### Share of S replaced by Se needed for a given entropy at 298 K in NaInS2 (R-3m)

This search looks for the share of S replaced by Se at which the entropy at 298 K of NaInS2 (R-3m) comes to 34.63 J/(K·mol of atoms), to within 0.40 J/(K·mol of atoms). PET-OMAD-S calculations, run in UPET 0.3.1. We can compute at 0, 25, 75 and 100 %, and at no setting in between.

At 0 % the result is 32.78 J/(K·mol of atoms).

Starting at an end of the range gave a value that was too low. That leaves settings on one side only. The next run uses 75 % and gives 38.68 J/(K·mol of atoms).

Straight-line estimate: 24 %. Next run at 25 %, the nearest available, returns 34.78 J/(K·mol of atoms).

This result is close enough to 34.63 J/(K·mol of atoms), and the search ends.